Our task is to find the pressure for which the change in volume per atom of Sn2AsBr (Amm2) comes to -1.562 %, allowing a deviation of 0.200 %. The calculations are done with rVV10 in the unnamed plane-wave code. The calculations can only be run at the following settings: 0.5, 1, 1.5 and 2 GPa.

Our first calculation is at 2 GPa. The result is -5.777 %. We started at the edge of the range of settings. That result was too low, which left only the settings on one side as candidates. Of these, 1 GPa came next, with a result of -3.167 %. Assuming the result changes linearly through the last two runs, the target lies at about 0.39 GPa. Using the nearest possible setting, 0.5 GPa, we obtain -1.670 %. The value is within the tolerance, which completes the search after three runs.

For reference, all of these runs are collected in the following table, in the order they were carried out.

```
pressure (GPa)  change in volume (%)
2                             -5.777
1                             -3.167
0.5                           -1.670
```